# Search over pressure for a prescribed lattice parameter a in BaHg (CsCl type)

Calculations with PBEsol in VASP 6.6.1 were used to find the pressure that brings the lattice parameter a of BaHg (CsCl type) to 4.0700 Å within 0.0040 Å. The computed settings are restricted to 0, 0.5, 1 and 1.5 GPa.

A first run was made at 0 GPa. It gives 4.0838 Å.

The result is too high. The side of the next step is fixed by the fact that pressure usually shortens the lattice parameters, and the run at 0.5 GPa gave 4.0618 Å. Between the adjacent settings 0 GPa and 0.5 GPa the result passes the target of 4.0700 Å, but at neither setting is it within the tolerance. The best available setting is 0.5 GPa (4.0618 Å). Interpolating linearly gives approximately 0.31 GPa.